Sought: the share of Ni replaced by Ru at which Ni4SiGe (Pmn2_1) has a lattice parameter c of 7.28 Å, within 0.04 Å. Calculated with r2SCAN in the unnamed code. The available settings are limited to 0, 25, 62.5, 75 and 100 %.

The search starts at 100 %, with a result of 7.46 Å. Run one, at the limit of the range, gave too high a value, which leaves the settings on one side. Of these, 62.5 % is next and yields 7.37 Å. Taking the last two runs as a straight line, the target falls at about 25 %. The closest setting available, 25 %, yields 7.18 Å. Between the neighbouring settings 25 % and 62.5 % the result passes 7.28 Å without either coming within the tolerance. The nearest result is 7.37 Å, for 62.5 %. A straight line between the two gives the target at about 45 %.